We're looking among 13 crystals that contain zinc for one with a transverse speed of sound of 2.08 km/s, to within 0.07 km/s. We work through them one by one, using PBE in VASP 6.6.1. From earlier calculations we already know the volume per atom for every candidate. The table lists them.

```
candidate,volume per atom (Å³)
MgZnCd2Te4 (Cm),34.07
CaMgZnN2 (P2/c),13.02
MgZnIn4O8 (F-43m),13.25
MgZn3O4 (Pm-3m),10.07
ZnTe (P6_422),26.67
Zn6Se5S (Cm),23.01
Ta2Zn2O7 (Fd-3m),12.40
ZnO (zinc blende),12.40
Zn2Hg2SeS3 (Pmm2),24.21
ZnPb (CsCl type),24.53
Zn3Se2S (I-4m2),22.41
ZnSe (wurtzite),23.62
Mg5ZnSe6 (Cmmm),20.63
```

So to pick the next candidate, we lean on what earlier results show for crystals that contain zinc: those with a larger volume per atom mostly have a lower transverse speed of sound.

We start with MgZnCd2Te4, and its transverse speed of sound comes out at 1.71 km/s.

Since the result is below the target, we pick ZnTe with its smaller volume per atom of 26.67 Å³. That gives 2.07 km/s.

So the search stops here: this crystal is the one, found after two runs.